Calculations with LDA, performed in VASP, are used to locate the pressure at which TaC (rock salt) has a bulk modulus of 381 GPa, within 2 GPa. Calculations are available only at the following settings: 0, 2.5, 5 and 7.5 GPa.

A first calculation at 0 GPa yields 359 GPa. With the extreme setting of the first run giving too low a result, every remaining candidate lay on a single side of it. Of these, 5 GPa was tried next, and the calculation returned 380 GPa. This meets the target within the tolerance, and two runs were needed in all.